Target: density of InSe (P6_3/mmc) equal to 5.602 g/cm³ (tolerance 0.020 g/cm³). Varied: pressure. Method: PBE+D3(BJ), GPAW. Calculations are available only at 0, 0.5, 1, 1.5 and 2 GPa.

The first run, at 0 GPa, gives 5.503 g/cm³. Value so far: too low. Physically, pressure raises the density. The search therefore moves to 0.5 GPa, with the result 5.600 g/cm³. That lies within the tolerance, so no further runs are made.